The goal is a minimum direct gap of 1.35 eV for WMoSe4 (single layer), with a tolerance of 0.01 eV, and the setting we vary is the biaxial strain in its plane. Each run is an SCAN calculation in GPAW. Just so it's clear, the relaxation of the structures was done earlier, with PBE. We can only run the calculation at a fixed set of settings, namely -2, -1, 0, +1 and +2 %.

The first run, at 0 %, gives 1.54 eV.

The result is too high. To find out which direction helps, we make a second run at +1 %, which comes out at 1.44 eV.

A linear estimate from the last two points puts the target near +1.9 %. So we go to +2 %, the closest available setting, and get 1.35 eV.

So the result falls within the tolerance, and the search is finished after three runs.